### Screening point defects in crystals that contain magnesium for a wanted maximum gap near the Fermi level

Which of 10 point defects in crystals that contain magnesium has a maximum gap near the Fermi level of 0.8 eV, within 0.1 eV? The maximum gap near the Fermi level is calculated with LDA in CP2K, one candidate at a time. From earlier calculations, the candidates have the following changes in volume per atom.

| candidate | crystal structure | defect | change in volume (%) |
|---|---|---|---|
| MgCdS2 | R-3m | Ga-doped, cell of 28 atoms | −0.82 |
| Mg6ZnCdO8 | P2/m | 12.5% F | 6.10 |
| MgZnO2 | Cm | Cd-doped, cell of 24 atoms | 2.59 |
| MgZn5O6 | R3 | 16.7% Cl | 12.29 |
| MgHgS2 | R3m | Ga-doped, +1.5% biaxial strain in the (0001) plane, cell of 28 atoms | −0.71 |
| Mg2ZnCdO4 | Pm | 12.5% Bi | 4.14 |
| MgPbSeS | P-6m2 | 12.5% Al, +1.6% biaxial strain in the (0001) plane | 0.25 |
| Mg2Zn2CdO5 | Cm | 16.7% Y | 3.32 |
| Mg4CdS5 | R3m | 20% I | 11.13 |
| Mg2Ti3O8 | P6_3mc | Ag-doped, cell of 26 atoms | 3.02 |

Guide: for point defects in crystals that contain magnesium, earlier results show a larger maximum gap near the Fermi level mostly where the change in volume per atom is larger.

The first candidate is Cd-doped MgZnO2, with a maximum gap near the Fermi level of 1.3 eV. To come down, the search turns to a smaller change in volume per atom: Ga-doped MgCdS2 (change in volume per atom −0.82 %) yields 0.8 eV. This crystal is therefore the answer, found after two runs.